Finding a target change in volume per atom among cadmium-doped crystals

I look among 15 cadmium-doped crystals for one with a change in volume per atom of 1.756 %, within 0.200 %. Each candidate is calculated separately with r2SCAN in the unnamed code.

Earlier calculations give the distance to the site's neighbours for each candidate, as listed here.

```
candidate  crystal structure                      defect  mean distance to neighbours (Å)
SiO2                P4_12_12  Cd-doped, cell of 24 atoms                             2.11
Al5Mo                   R-3c  Cd-doped, cell of 36 atoms                             2.84
Al4CuPt3                  R3  Cd-doped, cell of 32 atoms                             2.74
Mg2InCuS4              I-42m  Cd-doped, cell of 32 atoms                             2.54
NbAu3Te4               P-43m  Cd-doped, cell of 32 atoms                             2.80
Si2N2O                Cmc2_1  Cd-doped, cell of 40 atoms                             2.12
AlIn3N4                P-43m  Cd-doped, cell of 32 atoms                             2.24
AlBN2                 Pmc2_1  Cd-doped, cell of 32 atoms                             2.10
AlIn2BN4                 I-4  Cd-doped, cell of 40 atoms                             2.26
CuBSe2                 I-42d  Cd-doped, cell of 40 atoms                             2.58
AlAs               rock salt  Cd-doped, cell of 32 atoms                             2.76
AlPd               CsCl type  Cd-doped, cell of 32 atoms                             2.76
CuBC4N4                P-43m  Cd-doped, cell of 40 atoms                             2.16
Pd5GeSn               P4/mmm  Cd-doped, cell of 28 atoms                             2.85
ScGaCu2O4              P-3m1  Cd-doped, cell of 32 atoms                             2.24
```

In earlier results for cadmium-doped crystals, the distance to the site's neighbours and the change in volume per atom mostly move in opposite directions: a larger distance to the site's neighbours usually means a smaller change in volume per atom. I let this guide the search. I begin the search with Cd-doped CuBC4N4 and obtain 4.062 %. Since the value is too high, I move to Cd-doped Mg2InCuS4, whose distance to the site's neighbours is larger at 2.54 Å. The result is 3.273 %. Too high. The next candidate should have a larger distance to the site's neighbours, so I pick Cd-doped Al4CuPt3 (2.74 Å), which gives 1.874 %. With this result I have found the crystal I was looking for.